We want the volume per atom of YSc4N5 (C2/m) to equal 9.7 Å³, within 0.1 Å³. The setting we vary is the share of Sc replaced by Al. Each run is a PBEsol calculation in VASP. Keep in mind that only a few settings are available. They are 0, 25, 50, 75 and 100 %.

First we try 75 %. We obtain 10.2 Å³. This value is too high. One run does not tell us which way to go. So we make a second run at 25 %, which gives 11.3 Å³. Draw a straight line through the last two runs. It reaches the target at about 98 %. The nearest available setting is 100 %, which gives 9.7 Å³. This value lies within the tolerance. The search ends after three runs.